## Al4Sb3P (P-43m): the strain along [111] under uniaxial stress for a given mean nearest-neighbour distance

The task is to find the strain along [111] under uniaxial stress at which Al4Sb3P (P-43m) has a mean nearest-neighbour distance of 2.5243 Å, within 0.0005 Å. The calculations use PBEsol in VASP 6.6.1. The available settings are limited to 0, +1, +2 and +3 %.

The search starts at 0 %. The result is 2.5176 Å. So far the value is too low. It is known that stretching a crystal usually moves its atoms apart. This points to +2 % as the next setting. The result is 2.5245 Å. The result is close enough to the target. No further runs are needed.